### Working out the share of Na replaced by Li needed for a given lattice parameter c in NaNO2 (Imm2)

The question was at which share of Na replaced by Li the lattice parameter c of NaNO2 (Imm2) would reach 5.59 Å, within 0.03 Å, and we answered it with PBE calculations in Quantum ESPRESSO 7.5. Only the settings 0, 33.3, 66.7 and 100 % are admissible for the calculations.

We started at 66.7 % and got 5.33 Å. Since the result was too low and one run said nothing about the direction, the next run went at 100 %. It came out at 5.04 Å. Going by a straight line through the two latest results, the target sat at roughly 37 %. The closest setting on offer was 33.3 %, which came out at 5.50 Å. The direction was right but the step was too short. The next run, further on at 0 %, gave 5.60 Å. That fell inside the tolerance, and we were done after four runs. By interpolation between the runs, the setting for exactly 5.59 Å was about 3.3 %.